Looking for the strain along [100] under uniaxial stress that puts the volume per atom of VSiGe (Fdd2) at 13.585 Å³ to within 0.010 Å³, using PBEsol calculations in CP2K 2026.2. The available settings are limited to -0.75, 0, +0.75 and +1.5 %, and the answer must be sought among these.

Run 1 at +0.75 % gives 13.707 Å³.

The value so far is too high. Since stretching a crystal usually gives it more volume, the next run uses −0.75 %, which gives 13.581 Å³.

This falls within the tolerance of the target, and the search ends after two runs.

If we interpolate between the runs, the exact value of 13.585 Å³ falls at about −0.702 %.